Screening crystals that contain indium by minimum direct gap

The minimum direct gap of 10 crystals that contain indium is not yet known. One with 1.205 eV, within 0.040 eV, is wanted. They are calculated one at a time with PBE+D3 in VASP.

The candidates and their formation energies from earlier calculations are listed in the table.

```
candidate          formation energy (eV/atom)
InP (zinc blende)                     -0.2471
In5AsP4 (I-4)                         -0.2445
AlInP2 (P-4m2)                        -0.4293
Ga3InS4 (P3m1)                        -0.6707
AlInCu2O4 (P-3m1)                     -1.5393
Ga3InTe4 (P3m1)                       -0.3427
GaInSe2 (P6_3mc)                      -0.5429
Ga3InSe4 (P3m1)                       -0.5682
InAlSb2 (P-4m2)                       -0.1263
GaInS2 (P6_3mc)                       -0.6295
```

Earlier results for crystals that contain indium show that a higher formation energy mostly goes with a smaller minimum direct gap. This guides the choice among the candidates. First comes InP, with a minimum direct gap of 0.555 eV. That is too low. The next candidate has a lower formation energy. It is GaInS2, at -0.6295 eV/atom, and it gives 0.926 eV. The result lies below the target. Next is Ga3InS4, with a lower formation energy of -0.6707 eV/atom. It gives 1.218 eV. This crystal meets the target of 1.205 eV. The search stops here.